We want the strain along [001] under uniaxial stress at which MgO (rock salt) has a volume per atom of 9.279 Å³, with a tolerance of 0.010 Å³. Each run is a PBEsol calculation in Quantum ESPRESSO. The available settings are -2, -1, 0, +1 and +2 %. Values between them cannot be run.

Starting at 0 %, the calculation gives 9.370 Å³. At this point the result is too high. It is known that stretching a crystal usually gives it more volume. Applying this, the next setting is -2 %, and the run gives 9.273 Å³. This result is within the tolerance, and the search ends after two runs.